Picking one of the crystals of space group P-4m2 that contain phosphorus to match an elastic constant C33

The aim is to find, among 13 crystals of space group P-4m2 that contain phosphorus, one with an elastic constant C33 of 97.88 GPa (tolerance 6.00 GPa). Each candidate is calculated in turn with PET-OMat-S in UPET 0.3.1.

Each candidate already has a calculated volume per atom from earlier work. These are the values:

```json
[
  {"candidate": "GaBP2", "volume per atom (Å³)": 15.918},
  {"candidate": "In4SbAsP2", "volume per atom (Å³)": 29.618},
  {"candidate": "InB3P4", "volume per atom (Å³)": 14.596},
  {"candidate": "In4SbP2N", "volume per atom (Å³)": 25.528},
  {"candidate": "Ga2PN", "volume per atom (Å³)": 15.962},
  {"candidate": "Al2AsP", "volume per atom (Å³)": 22.151},
  {"candidate": "In2SbP", "volume per atom (Å³)": 31.281},
  {"candidate": "Li2FeCoP2", "volume per atom (Å³)": 13.163},
  {"candidate": "InBP2", "volume per atom (Å³)": 18.046},
  {"candidate": "AlInP2", "volume per atom (Å³)": 23.427},
  {"candidate": "Ti4Ni3P8", "volume per atom (Å³)": 13.550},
  {"candidate": "B2PN", "volume per atom (Å³)": 8.771},
  {"candidate": "Li2CrCoP2", "volume per atom (Å³)": 13.851}
]
```

For crystals of space group P-4m2 that contain phosphorus, previous results show a trend: larger volume per atom, mostly lower elastic constant C33. The choice of candidates follows it.

I started with Li2FeCoP2. Result: 115.59 GPa.

The result is too high. InB3P4, whose volume per atom is 14.596 Å³ and so larger, gives 206.69 GPa.

The result for InB3P4 moved away from the target, against the rule of thumb, so volume per atom is not the only factor. Since the value is too high, a larger volume per atom is needed. Al2AsP, with 22.151 Å³, gives 112.69 GPa.

From a straight-line estimate the target should lie at a volume per atom of about 23.341 Å³. Next is AlInP2 (23.427 Å³), giving 102.24 GPa.

This crystal meets the target within the tolerance. Total: four runs.